The goal is a maximum zone-centre phonon frequency without LO shift of 307.85 cm⁻¹, within 20.00 cm⁻¹, among 13 crystals of space group Imm2. The candidates are calculated one by one with LDA in CP2K 2026.2.

From previous calculations we already know the volume per atom of each candidate. These values are listed here.

| candidate | volume per atom (Å³) |
|---|---|
| Si3GeSn2 | 23.9 |
| Al2InSb3 | 30.0 |
| Si5Ge4C | 18.0 |
| Si2Ge2SnC | 18.3 |
| In3AsP2 | 25.8 |
| Al3Sb2As | 26.2 |
| Cd4HgS5 | 24.5 |
| ZrSi2Ge2C | 18.6 |
| AlIn2AsN2 | 16.8 |
| SiGe2 | 21.0 |
| Al2GaB2As5 | 18.4 |
| AlGa2SbAs2 | 24.1 |
| Al3P2N | 16.1 |

For crystals of space group Imm2, earlier results suggest that the volume per atom and the maximum zone-centre phonon frequency without LO shift mostly move in opposite directions, so those with a larger volume per atom tend to have a lower maximum zone-centre phonon frequency without LO shift. This guides the choice.

For In3AsP2, the first candidate, the calculation yields 331.90 cm⁻¹.

That is too high, so a crystal with a larger volume per atom is next: Al3Sb2As, whose volume per atom is 26.2 Å³. It gives 350.01 cm⁻¹.

With Al3Sb2As the value moved the wrong way, so factors other than the volume per atom must play a part. The search goes on. Because the result is too high, we choose Al2InSb3 next, whose volume per atom of 30.0 Å³ is larger. Its value is 315.63 cm⁻¹.

With this result the search is complete, as this crystal is the one we set out to find.